Which of 12 crystals of four elements has a formation energy of −0.661 eV/atom, within 0.100 eV/atom? We calculate the formation energy candidate by candidate with PBEsol in SIESTA.

The following table gives the known mean atomic mass of each candidate:

\begin{tabular}{lr}
\hline
candidate & mean atomic mass (u) \\
\hline
Zr3CoPd2Ge3 (Amm2) & 84.81 \\
InAuPdSn (P3m1) & 134.23 \\
SnPb4Se2S3 (I4mm) & 120.16 \\
Sr2VMnO6 (Fm-3m) & 37.71 \\
Zr2Hf2C3N (R-3m) & 73.68 \\
Cu2SiSnO6 (R3) & 36.99 \\
BaTiAl2O6 (P4/mmm) & 33.52 \\
Al5RhWMo (P4/mmm) & 64.70 \\
Al2GaInN4 (P-42m) & 36.82 \\
In3CuTe2S3 (P-62m) & 84.38 \\
In6CoCu2Au3 (P2/m) & 122.15 \\
BaTa2PbO6 (P4/mmm) & 80.24 \\
\hline
\end{tabular}

Earlier results for crystals of four elements show that those with a higher mean atomic mass mostly have a higher formation energy. This guides the choice of the next candidate.

1. For Zr2Hf2C3N, the first candidate, we obtain a formation energy of −1.338 eV/atom.
2. To raise the result, we pick Zr3CoPd2Ge3, whose mean atomic mass is higher at 84.81 u. The calculation gives −0.853 eV/atom.
3. Too low. Next comes SnPb4Se2S3, with a higher mean atomic mass of 120.16 u. We obtain −0.636 eV/atom.

The result lies within the tolerance. We take this crystal as the answer and end the search.